Tuning the density of ZrZnN2 (P3m1) by share of Zr replaced by Ti

Using the unnamed code and PBEsol, a series of runs was performed on ZrZnN2 (P3m1) to locate the share of Zr replaced by Ti at which its density equals 6.102 g/cm³ within 0.040 g/cm³. The setting may take the values 0, 33.3, 66.7 and 100 % and no others.

The value obtained at 0 %, the starting point, is 6.353 g/cm³. With the first run at the outermost setting and its value too high, only settings on the opposite side are left to consider. The next run, at 66.7 %, gives 5.884 g/cm³. The last two runs, joined by a straight line, point to approximately 36 %. At 33.3 %, the closest available setting, the value is 6.109 g/cm³. With 6.109 g/cm³ at 33.3 %, the target of 6.102 g/cm³ is met after three runs.